### TiO2 (Pbcn): minimum optical phonon frequency against strain along [001] under uniaxial stress

This section determines, by Buckingham calculations in LAMMPS 22 Jul 2025, the strain along [001] under uniaxial stress that brings the minimum optical phonon frequency of TiO2 (Pbcn) to 226.0 cm⁻¹ within 0.5 cm⁻¹. Calculations are available only at the following settings: -0.8, 0, +0.8 and +1.6 %.

Starting at 0 %, the result is 222.8 cm⁻¹. Too low. With one point the direction is undetermined, so the next run is at +0.8 %: 226.3 cm⁻¹. With this result the target of 226.0 cm⁻¹ is reached within the tolerance, and the search stops. Linear interpolation between the runs places the exact value of 226.0 cm⁻¹ at about +0.731 %.